Question: which pressure brings the mean nearest-neighbour distance of InBN2 (R3m) to 1.687 Å, within 0.001 Å? Method: optB88-vdW in VASP. No setting other than 0, 2.5, 5 and 10 GPa is open for a run.

At 0 GPa, the first result is 1.710 Å. The last result was too high. The choice of the next setting follows from the fact that pressure usually brings the atoms closer together. That setting is 2.5 GPa. It yields 1.704 Å. The last two points, joined by a straight line, meet the target at about 9.6 GPa. The closest setting on offer is 10 GPa. There the value is 1.687 Å. The search ends here, after three runs. The result is within the tolerance.